Runs with PBEsol in VASP determine at which strain along [010] under uniaxial stress the uniaxial stress of Cu2Au3Pd2Si3 (P2/m) equals 1.0 GPa, within 0.1 GPa. The available runs cover -1.6, -0.8, +0.8 and +1.6 % and no other settings.

The first run, at +0.8 %, gives 0.6 GPa.
The value so far is too low. Since more stretching needs more tensile stress, the search moves to +1.6 %, which gives 1.0 GPa.
With the result inside the tolerance around the target of 1.0 GPa, the search finishes after two runs.